Goal: find the pressure at which the lattice parameter c of Ni2Cu3AgSn2 (R3m) reaches 20.9918 Å, within 0.0300 Å. Calculations with PBE in VASP. The grid of settings is fixed at 0, 2.5, 5 and 10 GPa, so every run has to use one of these.

Run 1: 0 GPa, result 21.5018 Å. As pressure usually shortens the lattice parameters, a value that is too high calls for a step toward 5 GPa. That run gives 21.2220 Å. The last two runs put the target at about 9.1 GPa on a straight line. The closest setting, 10 GPa, gives 20.9919 Å. This is within tolerance of the target, so the search ends.

Runs so far, in the order they were carried out:

| pressure (GPa) | c (Å) |
|---|---|
| 0 | 21.5018 |
| 5 | 21.2220 |
| 10 | 20.9919 |